The target is a band gap of 0.734 eV, within 0.070 eV, among 13 crystals that contain platinum. The band gap is obtained for one candidate at a time from HSE06@PBE calculations in GPAW 26.7.0. Prior to these calculations, all structures were relaxed with r2SCAN.

For all candidates, the mean atomic mass is available beforehand. The values are as follows.

| candidate | mean atomic mass (u) |
|---|---|
| Ag2PtCl6 (Fm-3m) | 69.28 |
| Na2PtI6 (Fm-3m) | 111.38 |
| CsRbPtI6 (F-43m) | 130.54 |
| K2PtF4 (P4/mmm) | 49.90 |
| PtS (P4_2/mmc) | 113.57 |
| Cs2PtBr6 (Fm-3m) | 104.48 |
| K2PtBr6 (Fm-3m) | 83.63 |
| Rb2PtC2 (P-3m1) | 78.01 |
| Cs2Pd2PtSe4 (Fmmm) | 109.96 |
| PtSnSe (P2_13) | 130.92 |
| Rb2Pt3Se2S2 (Cmmm) | 108.69 |
| Cs4PdPtC4 (P-3m1) | 88.12 |
| Cs2Pt3Se4 (Fmmm) | 129.66 |

For crystals that contain platinum, earlier results indicate that the band gap is mostly smaller where the mean atomic mass is higher. The choice of the next candidate follows this.

The search begins with CsRbPtI6, which gives 1.199 eV.

This is too high, so a crystal with a higher mean atomic mass is taken next: PtSnSe, whose mean atomic mass is 130.92 u. It gives 0.756 eV.

Having reached the target after two runs, the search ends with this crystal.